Among 10 crystals of three elements, one with a net spin moment per atom of 1.854 μB is sought. The tolerance is 0.040 μB. Calculations run one by one with the unnamed plane-wave code and r2SCAN.

The following table shows the mean nearest-neighbour distance for each candidate. The values come from earlier calculations.

```
candidate                  mean nearest-neighbour distance (Å)
FeCoSi (P-3m1)                                           2.390
Nb3VO8 (Cmmm)                                            1.999
Mn3CdTe4 (P-43m)                                         2.767
K2RhF6 (P-3m1)                                           2.116
MnNi2Sb (Heusler)                                        2.611
Nb4VN5 (I4/mmm)                                          2.146
Nb2CoCu (P4/mmm)                                         2.682
RuBiO3 (cubic perovskite)                                2.140
CsNiCl3 (P6_3/mmc)                                       2.652
Hf3VCo4 (Im-3m)                                          2.689
```

Among crystals of three elements, a larger mean nearest-neighbour distance mostly goes with a larger net spin moment per atom. This rule comes from earlier results. It is used to pick the next candidate. The first candidate is CsNiCl3. Its net spin moment per atom comes out as 0.400 μB. This is below the target. The next candidate should have a larger mean nearest-neighbour distance. The choice is Mn3CdTe4 (2.767 Å), which gives 1.875 μB. This is the crystal sought. The search stops after two runs.